Search for the pressure that yields a target band gap in HgCdSe2 (P-4m2)

A target band gap of 1.155 eV for HgCdSe2 (P-4m2), within 0.007 eV, is approached by varying the pressure, with each run computed using B3LYP in VASP 6.6.1. The crystal structures had been relaxed beforehand with LDA. Only the settings 0, 1, 2, 3 and 4 GPa were accessible to the calculations.

The search is started at 0 GPa, where 1.018 eV is obtained. The value from the first run at an extreme setting was found to be too low, which left settings on one side only. 1 GPa was taken next and gave 1.056 eV. From a straight line through the two most recent results, the target is expected at about 3.6 GPa. At 4 GPa, the nearest available setting, 1.155 eV is obtained. This result is within the tolerance, so the search was concluded.

The calculations described above are collected below, ordered as they were performed.

```
pressure (GPa)  band gap (eV)
0                       1.018
1                       1.056
4                       1.155
```